**Which of the crystals that contain gadolinium has the wanted formation energy**

Below, 11 crystals that contain gadolinium are examined one at a time until one has a formation energy within 0.100 eV/atom of -3.233 eV/atom. Each formation energy is calculated with PBEsol in VASP.

The mean nearest-neighbour distance of each candidate is known from earlier calculations and is listed below.

| candidate | structure | mean nearest-neighbour distance (Å) |
|---|---|---|
| GdCo3Ni2 | P6/mmm | 2.4656 |
| GdPt5 | P6/mmm | 2.7262 |
| Gd2SiGe | Amm2 | 2.7588 |
| LaGdRu4Si4 | Cmmm | 2.5329 |
| KGdTe2 | R-3m | 3.1904 |
| GdYTe2 | P-6m2 | 3.0830 |
| GdNbO4 | C2/c | 1.9578 |
| GdYN2 | P4/mmm | 2.4447 |
| Gd2AuSb4 | P-4m2 | 2.9418 |
| GdScO3 | P3m1 | 2.1588 |
| GdTiO3 | cubic perovskite | 2.0915 |

Among crystals that contain gadolinium, a larger mean nearest-neighbour distance has mostly gone with a higher formation energy in earlier results. We use this to pick the next candidate.

We start with KGdTe2. Its formation energy is -1.395 eV/atom. The value is too high, which points to a smaller mean nearest-neighbour distance. The next choice, LaGdRu4Si4 at 2.5329 Å, yields -0.902 eV/atom. LaGdRu4Si4 moves the result away from the target, against what its mean nearest-neighbour distance would suggest. The search continues with this in mind. Since the result exceeds the target, the next choice is GdNbO4, whose mean nearest-neighbour distance of 1.9578 Å is smaller. It yields -3.262 eV/atom. The search therefore ends with this crystal.